We sought which of 9 crystals of space group P-43m that contain oxygen has an effective electron mass of 0.42 mₑ, within 0.02 mₑ, calculating the effective electron mass one candidate at a time with r2SCAN in the unnamed code. Table entries below give the band gap of each candidate as known from earlier calculations.

<table>
<tr><th>candidate</th><th>band gap (eV)</th></tr>
<tr><td>Be4Se3O</td><td>2.06</td></tr>
<tr><td>K7LiO4</td><td>2.27</td></tr>
<tr><td>Cu4SO</td><td>1.46</td></tr>
<tr><td>ZrHf3O8</td><td>4.87</td></tr>
<tr><td>K5Li3O4</td><td>2.56</td></tr>
<tr><td>Be4SO3</td><td>3.35</td></tr>
<tr><td>Zn3CdO4</td><td>0.74</td></tr>
<tr><td>KLi7O4</td><td>4.64</td></tr>
<tr><td>Ag4SO</td><td>1.07</td></tr>
</table>

Among crystals of space group P-43m that contain oxygen, a larger band gap has mostly gone with a larger effective electron mass in earlier results, and the choice of candidates is guided by this.

The first candidate is Cu4SO, with a calculated effective electron mass of 0.21 mₑ. Since the result falls short of the target, we moved to a larger band gap and calculated K5Li3O4 (2.56 eV), obtaining 0.46 mₑ. On a linear estimate, the target should be met at a band gap near 2.38 eV. K7LiO4, with a band gap of 2.27 eV, is the nearest of the remaining crystals and gives 0.43 mₑ. This matches the target of 0.42 mₑ within the tolerance, so this crystal is the one in question.